# Search over biaxial strain in the (110) plane for a target strain normal to the plane of BaFe2AsP (I4mm)

The task was to determine at which biaxial strain in the (110) plane BaFe2AsP (I4mm) has a strain normal to the plane of 1.572 % to within 0.200 %. I answered it with PBEsol runs in VASP. Only the settings -3, -1.5, +1.5 and +3 % are open to me for calculations.

The first run, at -1.5 %, gave 0.829 %. At this point the result is too low. I know that a crystal that is stretched in a plane usually gets thinner across it, so the next setting to try is -3 %. It gave 1.700 %. The result lies within the tolerance of the target, so no further runs are needed. Interpolating between the runs, exactly 1.572 % would be reached at about -2.78 %.